### Finding the strain along [010] under uniaxial stress that gives MgZnO2 (C2/m) a chosen mean nearest-neighbour distance

We seek the strain along [010] under uniaxial stress at which MgZnO2 (C2/m) has a mean nearest-neighbour distance of 2.0917 Å, to within 0.0010 Å, and we use r2SCAN+D3(BJ)-ATM in the unnamed code to find it. Our calculations admit no settings other than 0, +1, +2 and +3 %.

A first calculation at 0 % returns 2.1048 Å.

An extreme setting starts the search, and its result exceeds the target. This leaves candidates on one side only. Among them, +2 % comes next and gives 2.0913 Å. This lies within the tolerance, and the search ends after two runs.